A value of the biaxial strain in the (001) plane is looked for at which the volume per atom of TaNbO5 (Pmn2_1) lies within 0.020 Å³ of 14.637 Å³. The calculations are done in Quantum ESPRESSO with PBE. The choice of settings is limited, since a run can be set up only at 0, +0.8, +1.6 and +2.4 %.

A value of 14.219 Å³ is found in the first run, which is made at 0 %. A value that is too low has been obtained. As stretching a crystal usually gives it more volume, the next run is made at +0.8 %. This run yields 14.358 Å³. By a linear estimate through the last two points, about +2.41 % would be needed. The run is therefore made at +2.4 %, the nearest available setting, and gives 14.635 Å³. The required accuracy has been reached, and the search is finished with three runs.